### A hunt through crystals of two elements for a given longitudinal speed of sound

Among 8 crystals of two elements, we search for one with a longitudinal speed of sound of 6.970 km/s, within 0.100 km/s, calculating each candidate in turn with PET-OMAD-S in UPET 0.3.1. Below, each candidate appears with its known mean atomic mass.

| candidate | mean atomic mass (u) |
|---|---|
| Ge5Sn7 (P3m1) | 99.51 |
| CO2 (I-42d) | 14.67 |
| TaAl2 (P6/mmm) | 78.30 |
| LiLa3 (Cu3Au type) | 105.92 |
| SrCa7 (P-6m2) | 46.02 |
| Si3Ge (P3m1) | 39.22 |
| Mg2Sn (antifluorite) | 55.77 |
| TiAl (P4/mmm) | 37.42 |

In earlier results for crystals of two elements, candidates whose mean atomic mass is higher mostly have a longitudinal speed of sound that is lower. This guides which one the search tries.

1. The search starts with SrCa7. Its longitudinal speed of sound is 3.870 km/s.
2. Since the value lies below the target, we choose CO2 for its lower mean atomic mass, 14.67 u. Its result is 9.931 km/s.
3. A straight line through the last two results puts the target at a mean atomic mass of about 29.99 u. Of the remaining candidates, TiAl comes nearest with 37.42 u, and it gives 6.942 km/s.

That matches the target of 6.970 km/s, and the search ends after three runs.